Tuning the density of CdS (zinc blende) by pressure

I want the pressure at which the density of CdS (zinc blende) reaches 5.064 g/cm³, within 0.020 g/cm³. I calculate it with SCAN in GPAW. I can only run the calculation at 0, 2, 4 and 6 GPa.

I start at 6 GPa. It gives 5.187 g/cm³. So far the result is too high. I know that pressure raises the density. That points to 4 GPa, and there I got 5.065 g/cm³. This is close enough to 5.064 g/cm³. The search ends after two runs.